We determine at what pressure the lattice parameter c of ZrSiC2 (R3m) comes to 67.014 Å within a tolerance of 0.040 Å. The calculations are carried out with PBEsol in VASP 6.6.1. Runs are available at 0, 2.5, 5 and 7.5 GPa and at no other setting.

At 0 GPa, the starting point of the search, the result is 67.267 Å. As the current result is too high and pressure usually shortens the lattice parameters, the search continues on the side this indicates, with 5 GPa. That run gives 66.772 Å. The linear estimate from the last two runs places the target at roughly 2.6 GPa, so the next run is made at 2.5 GPa, the nearest setting available. It gives 67.012 Å. This lies within the tolerance around the target of 67.014 Å, so the search ends here after three runs.